# Finding the biaxial strain in the (0001) plane that gives NaScO2 (R-3m) a chosen density

The biaxial strain in the (0001) plane is varied until the density of NaScO2 (R-3m), calculated with PET-OMat-S in UPET, lies within 0.01 g/cm³ of 3.37 g/cm³. Calculations are available only at 0, +1.5, +3 and +4.5 %.

The search starts at 0 %, which gives 3.45 g/cm³. The value so far is too high. Since stretching a crystal usually lowers its density, the next setting is +3 %, which gives 3.29 g/cm³. The last two runs, joined by a straight line, point to about +1.5 %. At +1.5 %, the nearest available setting, the value is 3.37 g/cm³. This is within the tolerance, so the search ends after three runs.